## Finding the strain along [110] under uniaxial stress at which TiCo2Sn (Heusler) attains a chosen volume per atom

This section concerns the strain along [110] under uniaxial stress needed for the volume per atom of TiCo2Sn (Heusler) to reach 13.577 Å³, within a tolerance of 0.008 Å³. I ran PBEsol calculations in VASP at successive settings. Calculations can be carried out only at the following settings: -1, 0, +1 and +2 %.

The initial calculation at 0 % resulted in 13.525 Å³.

It is known that stretching a crystal usually gives it more volume. As my value so far was too low, I moved to +1 %, where the calculation gave 13.582 Å³.

With this value inside the tolerance, I stopped the search after two runs in total.